Problem: at which biaxial strain in the (0001) plane does the minimum direct gap of GaN (wurtzite) reach 3.745 eV, to within 0.020 eV? This is answered by calculations with PBE0@PBE in GPAW. The crystal structures had previously been relaxed with PBEsol. Restrict the search to -2, -1, 0, +1 and +2 %, since these are the only settings at which runs can be carried out.

We start at 0 % and obtain 3.863 eV. Since the result exceeds the target and one run gives no direction, we next try +2 % and obtain 3.577 eV.

A straight line through the last two runs reaches the target at about +0.8 %. The nearest available setting is +1 %, which gives 3.742 eV. That is close enough to the target, so we stop here.